### Search over the biaxial strain in the (0001) plane for a desired mean nearest-neighbour distance of BaCu4As2 (R-3m)

Which biaxial strain in the (0001) plane gives BaCu4As2 (R-3m) a mean nearest-neighbour distance of 2.573 Å, within 0.001 Å? To find out, we ran r2SCAN calculations in VASP at several settings. The calculations are restricted to the following settings: -1.6, -0.8, 0, +0.8 and +1.6 %.

A first calculation at 0 % gives a value of 2.567 Å. With the value too low, the choice of the next setting follows from the fact that stretching a crystal usually moves its atoms apart. Accordingly, +0.8 % is tried next, and it yields 2.570 Å.

A straight line through the last two runs reaches the target at about +1.60 %. The nearest available setting is +1.6 %, which gives 2.573 Å. This is within the tolerance of the target, so the search ends here.